Which strain along [001] under uniaxial stress gives MgCd3S4 (Amm2) the wanted volume per atom

The volume per atom of MgCd3S4 (Amm2) should come to 25.138 Å³, within 0.010 Å³. The question is which strain along [001] under uniaxial stress achieves this, and PET-OMat-S calculations in UPET 0.3.1 settle it. The calculations could be run only at -4.5, -3, -1.5 and 0 %.

A first run at 0 % returns 25.362 Å³.
So far the value is too high. Physics tells us that stretching a crystal usually gives it more volume. That points the search toward −1.5 %. The run there gives 25.291 Å³.
A linear estimate from the last two runs puts the target near −4.7 %. We run at −4.5 %, the nearest setting. The result is 25.138 Å³.
This result is close enough to the target of 25.138 Å³. The search is over after three runs.